# Finding the share of As replaced by P that gives CaAs3 (C2/m) a target lattice parameter c

At which share of As replaced by P does the lattice parameter c of CaAs3 (C2/m) reach 5.4975 Å, within 0.0100 Å? You answer this with PET-OMAD-S calculations in UPET. For this task, you pick your runs from 0, 16.7, 66.7, 83.3 and 100 % and from nothing else.

The search begins at 83.3 %, which gives 5.4542 Å.

The result falls short of the target. A second run at 100 % shows the direction and gives 5.4234 Å.

Drawing a straight line through the last two results puts the target near 60 %. The run at 66.7 %, the nearest setting, gives 5.5030 Å.

That meets the target within the tolerance. The search ends here, after three runs.